# Finding a target effective electron mass among crystals that contain magnesium

The task: find, among 12 crystals that contain magnesium, a crystal whose effective electron mass equals 0.343 mₑ to within 0.020 mₑ. PBEsol calculations in GPAW handle one candidate at a time. Earlier calculations supply the minimum direct gap for all candidates. We list them in the table below.

| candidate | minimum direct gap (eV) |
|---|---|
| Mg2Ga3InO8 (R-3m) | 2.58 |
| MgHCl (P6_3/mmc) | 2.90 |
| Mg4ZrSnO8 (P2/m) | 3.55 |
| NaMgF3 (cubic perovskite) | 6.43 |
| KMgP (P4/nmm) | 1.81 |
| Ca2MgBi2H4O10 (P-1) | 1.55 |
| Mg3Zn5SeS7 (P3m1) | 1.68 |
| MgSiP2 (Pna2_1) | 1.80 |
| Mg3Cd3P4 (P-42m) | 0.41 |
| Mg2Cd2SeS3 (P3m1) | 1.73 |
| MgCd2HgSe4 (Cm) | 0.55 |
| MgSnAsP (I2_12_12_1) | 0.87 |

For crystals that contain magnesium, earlier results link a larger minimum direct gap mostly to a larger effective electron mass. We pick candidates with this in mind.

We start with Mg3Cd3P4, which gives 0.073 mₑ. The result falls short of the target. Next comes MgHCl, whose minimum direct gap is larger at 2.90 eV, and it yields 0.409 mₑ. A linear estimate from the last two results suggests a minimum direct gap of roughly 2.41 eV. The closest remaining candidate is Mg2Ga3InO8 (2.58 eV), which yields 0.263 mₑ. After three runs, the search stops short of the target of 0.343 mₑ. Together, the rule and the results place the minimum direct gap between 2.58 eV and 2.90 eV, but no untried candidate lies in that interval. MgHCl comes closest, at 0.409 mₑ.